At which biaxial strain in the (0001) plane does MgVCu2O4 (P-6m2) have a volume per atom of 11.01 Å³? A deviation of up to 0.01 Å³ is accepted. The search uses PET-OMAD-S calculations run in UPET 0.3.1. Only the settings -1.5, -1, -0.5 and 0 % are available for runs.

A first run at 0 % gives 11.05 Å³.

Status: the value is too high. Known relation: stretching a crystal usually gives it more volume. Next setting: -0.5 %. Result: 11.02 Å³. This matches the target of 11.01 Å³ closely enough. The search ends.